Locating a given elastic constant C12 among crystals of space group R-3

The question addressed was which of 10 crystals of space group R-3 would have an elastic constant C12 of 64 GPa with a tolerance of 3 GPa. Calculations with PET-MAD-S 1.6 in UPET were performed on one candidate at a time.

Previously calculated values of the formation energy for the candidates were as follows.

```json
[
  {"candidate": "GaInS3", "formation energy (eV/atom)": -0.7000},
  {"candidate": "CuAuSn2", "formation energy (eV/atom)": -0.0478},
  {"candidate": "Al7CCl12", "formation energy (eV/atom)": -1.0609},
  {"candidate": "GaInF6", "formation energy (eV/atom)": -2.8790},
  {"candidate": "LiBiF6", "formation energy (eV/atom)": -2.3685},
  {"candidate": "PdSnBr6", "formation energy (eV/atom)": -0.6507},
  {"candidate": "Al6Ru", "formation energy (eV/atom)": -0.3186},
  {"candidate": "In7CCl12", "formation energy (eV/atom)": -0.8779},
  {"candidate": "NbGaBr6", "formation energy (eV/atom)": -1.0166},
  {"candidate": "TiZnI6", "formation energy (eV/atom)": -0.8433}
]
```

Earlier results for crystals of space group R-3 showed that those with a higher formation energy mostly had a higher elastic constant C12, and this guided the choice of candidates.

1. The search began with NbGaBr6, which gave an elastic constant C12 of 5 GPa.
2. Being too low, the result led to the choice of CuAuSn2, a crystal with a higher formation energy of −0.0478 eV/atom, which yielded 77 GPa.
3. A straight line through the last two results put the target at a formation energy of about −0.2227 eV/atom. Of the candidates left, Al6Ru came nearest, at −0.3186 eV/atom, and it gave 63 GPa.

The value agreed with the target of 64 GPa, so this crystal was taken as the one sought.